At which pressure does the band gap of KLaO2 (R-3m) come to 3.478 eV, within 0.010 eV? The question was answered with LDA calculations carried out in CP2K. Runs are available at 0, 2.5, 5 and 7.5 GPa and at no other settings, which means the setting in question can only be one of these.

At 5 GPa, the first value obtained is 3.322 eV. The result falls short of the target, and a second point is needed to tell which way to move. At 7.5 GPa, the value is 3.232 eV. A linear estimate from the last two results places the target near 0.7 GPa. The closest setting available is 0 GPa, where the value is 3.485 eV. This satisfies the tolerance, and the search is complete.